Searching crystals of three elements for a target longitudinal speed of sound

Using VASP with PBEsol, we go through 13 crystals of three elements, one at a time, to find a longitudinal speed of sound of 7.32 km/s within 0.20 km/s.

Earlier work has given us the volume per atom for all candidates, shown in the following table.

```
candidate,volume per atom (Å³)
La3AlP (Pm-3m),33.4
BaSr2Hg3 (P-3m1),31.6
Al8Ru3Os (Immm),13.7
YPO4 (I4_1/amd),11.9
NaInO (P4/mmm),16.6
Sr3SnTe4 (Pm-3m),35.1
Sc4SeN3 (Pm-3m),13.4
Na2HCl (R-3m),18.3
Al4RhIr3 (Im-3m),13.3
Cs2PtBr6 (Fm-3m),33.3
Zr2AlSi2 (Immm),16.9
CaIn2Te4 (I-4),34.7
CdHg2S3 (I-4m2),25.3
```

For crystals of three elements, earlier results suggest a simple guide: a larger volume per atom usually comes with a lower longitudinal speed of sound.

For Sc4SeN3, the first candidate, we obtain 8.25 km/s. Too high. We move to Zr2AlSi2, whose volume per atom is larger at 16.9 Å³, and get 6.98 km/s. Drawing a straight line through the two latest results suggests a volume per atom of about 16.0 Å³. The closest remaining candidate is NaInO (16.6 Å³), which gives 4.48 km/s. This time the rule of thumb fails: NaInO takes us further from the target, which shows that the volume per atom alone does not decide the outcome. We continue. With the result below the target, the next choice is Al8Ru3Os, which has a smaller volume per atom of 13.7 Å³. Its result is 7.14 km/s. This is close enough, so the search ends with this crystal after four runs.